## Looking through crystals of space group I-42m for a given band gap

Goal: a band gap of 2.514 eV, within 0.100 eV, among 12 crystals of space group I-42m. The band gap comes from PBEsol calculations in Quantum ESPRESSO, one candidate at a time.

Earlier calculations already give the volume per atom for every candidate. These values are collected in the following table.

```
candidate,volume per atom (Å³)
LaAl2BiO6,10.710
MgGePb2N4,15.458
BaSrPb2S6,27.796
ZrSi2GeO8,9.607
CaLi2SiO4,10.171
CdCu2SnS4,20.678
KScRu2O6,11.178
Li2AgPSe4,22.580
RbScRu2O6,11.440
CsLaSn2O6,13.885
Al3GaSb4,28.938
Zn3BeO4,10.300
```

The choice is guided by earlier results for crystals of space group I-42m. In these, crystals with a larger volume per atom mostly have a smaller band gap.

First candidate: CsLaSn2O6, with a band gap of 1.006 eV. Since the value is too low, a smaller volume per atom is needed. ZrSi2GeO8 has 9.607 Å³ and gives 3.365 eV. A linear estimate from the last two results gives a volume per atom of about 11.150 Å³. The closest remaining candidate is KScRu2O6 (11.178 Å³). Its result is 0.000 eV. A straight line through the last two results puts the target at a volume per atom of about 10.004 Å³. Of those left, CaLi2SiO4 comes nearest (10.171 Å³). It gives 5.377 eV. Too high, so I pick LaAl2BiO6, whose volume per atom is larger at 10.710 Å³. Its result is 2.517 eV. The search is complete after five runs, since this crystal is the one that was looked for.